The search covers 11 crystals of the ReO3 type, with the goal of a density of 2.9 g/cm³ within 0.1 g/cm³. One candidate at a time is calculated with PBE, run in VASP 6.6.1. The following table lists the candidates together with their known mean atomic mass.

```
candidate  mean atomic mass (u)
Zn3Se                     68.78
Te3O                      99.70
HfGe3                     99.09
WSe3                     105.19
FeSi3                     35.02
OsI3                     142.73
HfSi3                     65.69
WO3                       57.96
SnO3                      41.68
WTe3                     141.66
WS3                       70.00
```

Previous work on crystals of the ReO3 type indicates that a higher mean atomic mass usually accompanies a higher density. This relation helps decide which candidate to try next.

1. The first candidate is WS3, and its density comes out as 4.5 g/cm³.
2. Since the last result is too high, FeSi3 is chosen next for its lower mean atomic mass of 35.02 u. The calculation gives 2.9 g/cm³.

The result falls within the tolerance, so this crystal is the one sought, found after two runs.